### Matching a wanted elastic constant C33 among crystals of space group I-42m

Our task is to find, among 10 crystals of space group I-42m, a crystal whose elastic constant C33 is 92.0 GPa, within 2.0 GPa. Each candidate is calculated in turn with PET-OMAD-S, using UPET. For each candidate, the table lists the mean nearest-neighbour distance from earlier calculations.

| candidate | mean nearest-neighbour distance (Å) |
|---|---|
| In4SbP3 | 2.580 |
| Rb2HgSnTe4 | 3.022 |
| ZrZnCu2S4 | 2.301 |
| Na2CdSnTe4 | 2.955 |
| Al4AsP3 | 2.379 |
| In4AsP3 | 2.557 |
| In4BiP3 | 2.592 |
| AlAgHg2Se4 | 2.496 |
| Cu2HgSiTe4 | 2.585 |
| AlGa2InP4 | 2.384 |

A useful guide comes from earlier results for crystals of space group I-42m. Those with a larger mean nearest-neighbour distance mostly have a lower elastic constant C33, so we pick candidates with this in mind.

We begin with Rb2HgSnTe4, for which the calculation gives 38.2 GPa. The result is below the target. We therefore try In4AsP3, with a smaller mean nearest-neighbour distance of 2.557 Å, and obtain 87.6 GPa. A linear estimate from the last two results points to a mean nearest-neighbour distance of about 2.516 Å. Of those left, AlAgHg2Se4 is nearest at 2.496 Å. It gives 63.3 GPa. The result for AlAgHg2Se4 moved away from the target, against the rule of thumb, so the mean nearest-neighbour distance is not all that counts. We continue the search. Since we are below the target, we choose a crystal with a smaller mean nearest-neighbour distance. ZrZnCu2S4, at 2.301 Å, gives 92.2 GPa. This crystal meets the requirement, which completes the search.